Here I determine the biaxial strain in the (001) plane at which NiB (Cmcm) reaches a phonon-limited resistivity at 300 K of 10.80 μΩ cm, within 0.06 μΩ cm, by calculation with PBEsol in the unnamed plane-wave code. I can only carry out calculations at 0, +1, +2 and +3 % and at no other setting.

At 0 % I obtain 10.17 μΩ cm.

I began with the setting at the end of the range. The value there is too low, so the remaining candidates all lie on one side, and I continue with +1 %, which gives 10.41 μΩ cm.

I draw a straight line through the last two results. It meets the target near +2.6 %, so I run at +3 %, the closest setting, and get 11.31 μΩ cm.

A linear estimate from the last two runs puts the target at about +1.9 %. I use the nearest setting, +2 %, and obtain 10.78 μΩ cm.

With this I have met the target of 10.80 μΩ cm after four runs.